The target was a density of 9.6 g/cm³, within 0.5 g/cm³, among 10 crystals that contain tungsten. Calculations used PET-OMat-S in UPET, one candidate at a time. The table below gives the known mean atomic mass of every candidate.

```
candidate  structure  mean atomic mass (u)
La2WO6           R-3                    62
NbW8          I4/mmm                   174
Li2WGeO6         R-3                    37
Al10WMo         P312                    46
W6Mo            C2/m                   171
Ru8W          I4/mmm                   110
TiRuWC        P6_3mc                    86
Co3Ni2W2        I4mm                    95
V2Co9W           R3m                    68
TaW5            P2/m                   183
```

Earlier results for crystals that contain tungsten showed that those with a higher mean atomic mass mostly had a higher density. This trend guided the choice of candidates. The first candidate was Co3Ni2W2, with a calculated density of 12.7 g/cm³. Too high. A lower mean atomic mass was sought, and La2WO6, at 62 u, gave 5.0 g/cm³. Linear estimate of the mean atomic mass at the target: about 82 u. Nearest remaining candidate: TiRuWC (86 u). Result: 11.1 g/cm³. A linear estimate from the last two results placed the target near a mean atomic mass of 80 u. The closest candidate left was V2Co9W, at 68 u, which gave 10.2 g/cm³. After four runs, no crystal was found. The results and the search rule placed the mean atomic mass of the wanted crystal between 62 u and 68 u, and none of the remaining candidates lay in that interval. The nearest value came from V2Co9W, with 10.2 g/cm³.